Here 11 films with (110) faces that contain nitrogen are checked one at a time for a minimum direct gap of 2.107 eV, to within 0.100 eV, using PBE in VASP. From earlier calculations, we already know the mean nearest-neighbour distance of every candidate. The table lists them.

| candidate | crystal structure | film | mean nearest-neighbour distance (Å) |
|---|---|---|---|
| NbN(110) | I4_1md | 5.1 Å | 2.122 |
| ScAlN2(110) | P4/mmm | 4.3 Å | 2.052 |
| LaNO4(110) | I4_1/amd | 10.0 Å | 1.570 |
| Sc2Al2InN5(110) | C2/m | 8.8 Å | 1.976 |
| Sc2InN3(110) | I4/mmm | 9.2 Å | 2.220 |
| Ca3BN3(110) | P4/mmm | 10.1 Å | 1.895 |
| LiSi2N3(110) | Cmc2_1 | 13.8 Å | 1.759 |
| MgSiN2(110) | I-42d | 4.9 Å | 1.773 |
| In3P2N(110) | – | 13 Å, N at the surface | 2.380 |
| BN(110) | zinc blende | 12.8 Å | 1.538 |
| Al2Ga2PN3(110) | Fmm2 | 11.9 Å | 1.947 |

In earlier results for films with (110) faces that contain nitrogen, the minimum direct gap was mostly smaller where the mean nearest-neighbour distance was larger. This helps decide which candidate to try. Candidate one is Ca3BN3(110), which gives 0.801 eV. Since the result is too low, we turn to LaNO4(110), which has a smaller mean nearest-neighbour distance (1.570 Å). It gives 3.120 eV. By a linear estimate, the target needs a mean nearest-neighbour distance of about 1.712 Å. Among the remaining crystals, LiSi2N3(110) is closest at 1.759 Å. Its result is 3.846 eV. The result for LiSi2N3(110) moved away from the target, against the rule of thumb. So the mean nearest-neighbour distance is not all that counts. Since the result is too high, we turn to MgSiN2(110), which has a larger mean nearest-neighbour distance (1.773 Å). It gives 2.161 eV. That fits the target of 2.107 eV. The crystal is found after four runs.